Target: a minimum direct gap of 0.98 eV for CdCu2SnO4 (C2/m), within 0.01 eV. The setting to vary is the biaxial strain in the (001) plane. All runs use PBEsol+U in VASP. Settings are fixed in advance. They are -2, -1, 0, +1 and +2 %, and runs are possible at these only.

The first run is at +2 %. It gives 0.73 eV. The first run used the setting at one end of the range. Its value was too low. Only settings on one side remain. The next run uses +1 %. It gives 0.82 eV. A linear estimate from the last two runs points to about -0.8 %. The closest setting that can be used is -1 %. The result there is 0.96 eV. The last step went the right way. It did not go far enough. The next run is at -2 %. It gives 0.98 eV. That is close enough to 0.98 eV. No further runs are needed.